The task is to find the biaxial strain in the (0001) plane that brings the density of Mg2AsCl (P3m1) to 2.754 g/cm³, within 0.010 g/cm³. Calculations with PBE in GPAW answer it. We restrict the search to -2.4, -1.2, 0, +1.2 and +2.4 %, since the setup allows runs at these settings only.

The first run, at 0 %, gives 2.798 g/cm³. The result so far is too high. Since stretching a crystal usually lowers its density, the search moves to +2.4 %, which gives 2.699 g/cm³. The last two runs define a straight line that meets the target at roughly +1.1 %. We take +1.2 %, the nearest available setting, and obtain 2.748 g/cm³. This lies within the tolerance, and the search closes after three runs.